### A target effective electron mass among crystals of space group Fm-3m

Among 9 crystals of space group Fm-3m, the task is to identify a crystal whose effective electron mass equals 1.440 mₑ within 0.050 mₑ. Each candidate in turn is calculated with AM05 in VASP 6.6.1. For each candidate, the minimum direct gap is already known from earlier calculations. These values are listed below.

| candidate | minimum direct gap (eV) |
|---|---|
| ScTaGe2O6 | 1.67 |
| TaAlGe2O6 | 2.03 |
| Mg2HfTiO6 | 1.27 |
| ZnWPb2O6 | 2.71 |
| ScPb2BiO6 | 1.94 |
| HfTiGe2O6 | 1.75 |
| Ba2ZnWO6 | 3.03 |
| Sr2ZnWO6 | 3.02 |
| ScPb2SbO6 | 2.73 |

The choice was guided by a trend seen in earlier results for crystals of space group Fm-3m, namely that a larger minimum direct gap mostly comes with a larger effective electron mass. Starting with HfTiGe2O6, the calculated effective electron mass is 0.275 mₑ. Since the result lies below the target, the next candidate should have a larger minimum direct gap. This is Ba2ZnWO6, with 3.03 eV, and its calculation gives 1.432 mₑ. This crystal is therefore the one that was sought, found after two runs.